**YGa5Co (P4/mmm): choice of pressure for a target volume per atom**

The target is a volume per atom of 16.63 Å³ for YGa5Co (P4/mmm), with a tolerance of 0.05 Å³. The setting varied is pressure. Each run is a PET-MAD-S 1.6 calculation in UPET. Calculations can be run at 0, 1.5, 3 and 6 GPa and at no other settings.

The first run, at 0 GPa, gives 16.94 Å³. So far the result is too high. Since pressure lowers the volume per atom, the search moves to 1.5 GPa. The value there is 16.65 Å³. The result meets the target within the tolerance. No further runs are needed.